This search finds the biaxial strain in the (0001) plane that brings the mean nearest-neighbour distance of La2Au2SnAs (P-6m2) to 2.912 Å, with a tolerance of 0.003 Å. All runs were done with PBE in VASP. Only the settings -3, -2, -1 and 0 % can be used here, so any value in between has to be judged from these runs.

A first calculation at -1 % returns 2.895 Å. At this point the result is too low. It is known that stretching a crystal usually moves its atoms apart. Following that, the next run uses 0 %, and the value there is 2.913 Å. This is acceptably close to the target of 2.912 Å, so the search is complete.